# Finding a wanted Debye temperature among crystals that contain antimony

Question: which of 9 crystals that contain antimony has a Debye temperature of 273 K, within 8 K? The Debye temperature is calculated with r2SCAN in VASP 6.6.1, one candidate at a time.

Below, the mean atomic mass of each candidate, known in advance.

```
candidate,mean atomic mass (u)
GaTlSb2 (P-4m2),129.41
AlGa3Sb4 (Cm),90.40
GaB3Sb4 (Amm2),73.65
Ga4Sb3P (Pmm2),84.39
InSb (wurtzite),118.29
Ga4SbP3 (Amm2),61.70
In4Sb3P (Pmm2),106.94
Ga3Sb2As (Imm2),87.94
VFeSb (half-Heusler),76.18
```

Since a higher mean atomic mass has mostly meant a lower Debye temperature for crystals that contain antimony in earlier results, the next candidate is picked by its mean atomic mass.

First candidate: InSb, with a Debye temperature of 198 K. The result is too low. Next comes AlGa3Sb4, whose mean atomic mass is lower (90.40 u). It gives 275 K. With 275 K, AlGa3Sb4 meets the target of 273 K after two runs.